Screening crystals with the Heusler structure that contain silver by minimum optical phonon frequency

Among 12 crystals with the Heusler structure that contain silver, we seek one whose minimum optical phonon frequency is 83.7 cm⁻¹ within 2.0 cm⁻¹, calculating candidates one by one with PBEsol in VASP 6.6.1. The table below lists the volume per atom of each candidate, taken from calculations carried out previously.

```
candidate	volume per atom (Å³)
LiAg2Ge	15.63
MgScAg2	18.42
Al2CoAg	13.50
MgCdAg2	17.86
Ag2AuSn	18.44
MnAg2Sn	17.67
TiAgPd2	15.25
CdAg2Au	17.43
CuAgPd2	14.40
LiAg2Si	14.69
LiAg2Sn	17.55
AlNi2Ag	12.62
```

Which candidate to try is decided with reference to crystals with the Heusler structure that contain silver, for which earlier work shows that a larger volume per atom is mostly accompanied by a lower minimum optical phonon frequency. For TiAgPd2, the first crystal calculated, the minimum optical phonon frequency is 130.4 cm⁻¹. The next candidate, MgScAg2, has a larger volume per atom, namely 18.42 Å³, since the last result was too high. Its value is 84.6 cm⁻¹. This is the crystal that was sought, and the search ends after two runs.